Searching crystals of space group Cmc2_1 for a desired longitudinal speed of sound

We searched 11 crystals of space group Cmc2_1 for a longitudinal speed of sound of 7.865 km/s (within 0.200 km/s). The longitudinal speed of sound of each candidate was computed in turn with PBEsol in the unnamed code. Each candidate's mean nearest-neighbour distance is already available from earlier calculations, and we list these values here.

| candidate | mean nearest-neighbour distance (Å) |
|---|---|
| MoP2 | 2.264 |
| Al2InN3 | 1.924 |
| Si2N2O | 1.669 |
| Sr2MgSb2 | 3.029 |
| B3As2N | 1.743 |
| In3SbAs2 | 2.668 |
| InB2N3 | 1.666 |
| Ag2GeTe3 | 2.641 |
| Ag2SnTe3 | 2.741 |
| Ag2SiTe3 | 2.582 |
| In3As2P | 2.576 |

We are guided by earlier results for crystals of space group Cmc2_1, in which a larger mean nearest-neighbour distance mostly came with a lower longitudinal speed of sound. The search starts with In3As2P, which gives 4.201 km/s. The result falls short of the target, which points to a smaller mean nearest-neighbour distance. We therefore take B3As2N (1.743 Å) and obtain 8.949 km/s. A straight line through the last two results puts the target at a mean nearest-neighbour distance of about 1.933 Å. Of the candidates left, Al2InN3 comes nearest, with 1.924 Å, and it gives 7.750 km/s. That result lies within the tolerance, which makes this crystal the one sought. The search took three runs in total.